**The band gap of crystals that contain gallium: selecting a candidate with a desired value**

Which of 9 crystals that contain gallium has a band gap of 1.096 eV, to within 0.050 eV? To answer this, the band gap is calculated with G0W0@PBE in VASP for one candidate at a time. The geometries were not optimised in this step, having previously been relaxed with r2SCAN+D3(BJ). The mean atomic mass of each candidate, already known, is listed in the following table.

\begin{tabular}{lrr}
\hline
candidate & structure & mean atomic mass (u) \\
\hline
Ga2TeSe & R3m & 86.50 \\
Ga4TeSeS2 & P3m1 & 68.70 \\
Ga3InTe4 & P3m1 & 104.30 \\
GaSe & P6\_3/mmc & 74.35 \\
GaSe & C2/m & 74.35 \\
Ga3InS4 & P3m1 & 56.53 \\
Ga2SeS & P-3m1 & 62.62 \\
GaSe & R3m & 74.35 \\
GaS & P-6m2 & 50.89 \\
\hline
\end{tabular}

Previous results for crystals that contain gallium indicate that the band gap is mostly smaller where the mean atomic mass is higher. This relation informs the selection. For Ga3InS4, the first candidate, the calculation yields 2.260 eV. Since the value exceeds the target, the next candidate should have a higher mean atomic mass. The choice falls on Ga2TeSe (86.50 u), which gives 1.121 eV. This crystal thus satisfies the criterion, and the search ends here.